At which biaxial strain in the (001) plane does the mean nearest-neighbour distance of Co2Ni2Si3Ge (Pm) reach 2.2981 Å, within 0.0009 Å? We answer this with WC calculations in SIESTA 5.4.2. Runs are restricted to 0, +0.8, +1.6 and +2.4 %, and no other settings can be requested.

A first run at +1.6 % yields 2.2917 Å. The value so far is too low. Since stretching a crystal usually moves its atoms apart, the next setting is +2.4 %, which gives 2.2976 Å. With this result inside the tolerance, the search is complete.